For WSi2 (I4/mmm), I searched for the strain along [110] under uniaxial stress that sets its maximum zone-centre phonon frequency without LO shift to 400.2 cm⁻¹, within 0.7 cm⁻¹, using MACE-MPA-0 in MACE. Only the following settings could be computed: -2, -1, 0, +1 and +2 %.

I started at +1 % and got 403.5 cm⁻¹. Since the value is too high and one run cannot show the direction, I added a run at +2 %. It gives 399.7 cm⁻¹.

This falls within the tolerance, and I stopped there. If I interpolate between my runs, the value should be exactly 400.2 cm⁻¹ near +1.87 %.